The task is to find which of 9 crystals that contain bismuth comes to a volume per atom of 31.907 Å³, allowing 0.200 Å³. The candidates are calculated with r2SCAN+D3(BJ) in VASP, one at a time. The following table gives the mean atomic mass of all candidates, which is known beforehand.

```
candidate      structure  mean atomic mass (u)
Bi4Te3S3            C2/m                 131.5
NaBi2        cubic Laves                 147.0
Bi2Sb2Se3           R-3m                 128.3
Bi2Sb2O3            R-3m                 101.4
Cs2AgBiBr6         Fm-3m                 106.2
Bi2Sb2S3            R-3m                 108.2
Y2Bi2Te3Se3           Cm                 121.5
MnBi2Te4            R-3m                 140.5
Bi5Sb3Se12            Pm                 117.9
```

Previous results for crystals that contain bismuth indicate that the volume per atom is mostly larger where the mean atomic mass is higher. This relation guided the search.

The first candidate is Y2Bi2Te3Se3, and its volume per atom comes out as 31.362 Å³.

This is too low, so the next candidate has a higher mean atomic mass: Bi2Sb2Se3, with 128.3 u. It gives 29.676 Å³.

With Bi2Sb2Se3, the value moved away from the target instead of closer, which shows that the mean atomic mass does not decide everything. The search therefore continues. Since the result is below the target, a crystal with a higher mean atomic mass is chosen next. This is Bi4Te3S3, whose mean atomic mass is 131.5 u, and it gives 31.381 Å³.

Since the result is below the target, a crystal with a higher mean atomic mass is chosen next. This is MnBi2Te4, whose mean atomic mass is 140.5 u, and it gives 31.842 Å³.

With this value inside the tolerance, this crystal is the one that was looked for.